Search among crystals that contain aluminium for a specified minimum direct gap

We sought, among 10 crystals that contain aluminium, a crystal with a minimum direct gap of 4.903 eV, within 0.100 eV. The minimum direct gap was calculated for one candidate at a time with revPBE in VASP 6.6.1. All calculations used structures that had been relaxed beforehand with PBEsol. The table below lists the candidates together with their mean atomic mass, which is known in advance.

| candidate | structure | mean atomic mass (u) |
|---|---|---|
| ScAl2BiO6 | R3 | 40.4 |
| AlGaIn2O6 | R3 | 42.2 |
| NbAlO4 | P-4m2 | 30.6 |
| ZnAl2O4 | spinel | 26.2 |
| Al2O3 | R-3c | 20.4 |
| AlGaInB5N8 | Pm | 23.6 |
| ScAlN2 | P3m1 | 25.0 |
| GaAlAs2 | Cm | 61.6 |
| LaAlSi2O7 | C2 | 30.4 |
| Al2GaN3 | P3m1 | 27.6 |

The choice of the next candidate draws on earlier results for crystals that contain aluminium, in which a higher mean atomic mass was mostly accompanied by a smaller minimum direct gap.

For Al2O3, taken first, the result is 6.173 eV. Since the result is too high, a candidate with a higher mean atomic mass was selected, namely LaAlSi2O7 (30.4 u), which gives 4.888 eV. This crystal is therefore the one sought, and the search ends here.